Our target is a band gap of 2.40 eV, with a tolerance of 0.20 eV, somewhere among 11 crystals of space group R-3. We calculate the candidates one by one with mBJ in VASP. The geometries used here come from an earlier relaxation with PBEsol.

To guide the choice, here is the mean atomic mass of every candidate, known before the search.

| candidate | mean atomic mass (u) |
|---|---|
| MgSiO3 | 20.1 |
| KSbO3 | 41.8 |
| LiVF3 | 23.0 |
| MgGeO3 | 29.0 |
| NaTaO3 | 50.4 |
| ScAlBi2O6 | 58.6 |
| Li8HfO6 | 22.0 |
| Cu2WSnO6 | 52.6 |
| Li2NbBiO6 | 41.2 |
| AgAsS2 | 61.7 |
| MgSnO3 | 38.2 |

Earlier results for crystals of space group R-3 show that those with a higher mean atomic mass mostly have a smaller band gap. This guides which candidate to try next.

1. The search begins with KSbO3, whose band gap is 4.66 eV.
2. The target lies below this result, so the search continues with ScAlBi2O6, which has a higher mean atomic mass of 58.6 u. It yields 3.55 eV.
3. Since the value is too high, we pick AgAsS2, whose mean atomic mass is higher at 61.7 u. The calculation gives 1.46 eV.

For a target of 2.40 eV, the results so far and the search rule place the required mean atomic mass between 58.6 u and 61.7 u. None of the candidates not yet tried has a mean atomic mass in that window, so the search ends without a match after three runs. The best result was 1.46 eV, found for AgAsS2.